# Selecting among crystals that contain sodium by their formation energies

I ask which of 9 crystals that contain sodium has a formation energy of -0.244 eV/atom, within 0.060 eV/atom, and calculate the formation energy one candidate at a time with PBE in the unnamed code. The table gives the mean nearest-neighbour distance of every candidate, as obtained in earlier calculations.

| candidate | structure | mean nearest-neighbour distance (Å) |
|---|---|---|
| K2NaAlAsP | Ima2 | 2.8303 |
| Na3LiFe4O8 | P1 | 1.9519 |
| NaFeO2 | R-3m | 2.1578 |
| Na5In3O4 | P2 | 2.1495 |
| NaCuCl2 | P3m1 | 2.4284 |
| Na6ZnSn2 | C2/m | 3.0069 |
| Na2CO3 | C2/m | 1.6914 |
| NaSrLaTeO6 | F-43m | 2.1399 |
| Na4SiGeSO5 | Cm | 1.9299 |

In earlier results for crystals that contain sodium, candidates with a larger mean nearest-neighbour distance mostly showed a higher formation energy. I choose the next candidate accordingly.

NaCuCl2 is calculated first and gives -1.058 eV/atom. The value lies below the target, so I select Na6ZnSn2, with a larger mean nearest-neighbour distance of 3.0069 Å. I find -0.169 eV/atom. From a linear estimate based on the last two results, I expect the target near a mean nearest-neighbour distance of 2.9581 Å. The nearest remaining candidate is K2NaAlAsP, at 2.8303 Å, which yields -0.575 eV/atom. I conclude the search after three runs without finding the wanted crystal. The search rule, together with the computed values, places the required mean nearest-neighbour distance between 2.8303 Å and 3.0069 Å, and none of the candidates not yet tried lies there. Of all results, the value for Na6ZnSn2, -0.169 eV/atom, came closest.